This section finds the biaxial strain in the (001) plane giving KLaHfSnO6 (P4mm) a volume per atom of 14.63 Å³, within 0.04 Å³, using MACE-MPA-0 calculations in MACE. The permitted settings are 0, +1.2, +2.4 and +3.6 %. No other values can be requested.

Run 1: 0 %, result 13.88 Å³. Value so far: too low. Physically, stretching a crystal usually gives it more volume. The search therefore moves to +2.4 %, with the result 14.37 Å³. Fitting a straight line to the last two results puts the target near +3.7 %. The run at +3.6 %, the closest available setting, gives 14.63 Å³. That lies within the tolerance, so no further runs are made.